For In8Te6SeS (Cmm2), the pressure was sought at which the calculated lattice parameter b equals 11.39 Å within 0.03 Å. All runs used PET-MAD-S 1.6 in UPET. Only the settings 0, 1, 2 and 3 GPa were accessible in the calculations.

At 2 GPa, the initial value is 11.54 Å. Because pressure usually shortens the lattice parameters, a result that is too high points to 3 GPa as the next setting. That run gives 11.39 Å. The search stops at 3 GPa, which gives 11.39 Å and so meets the target.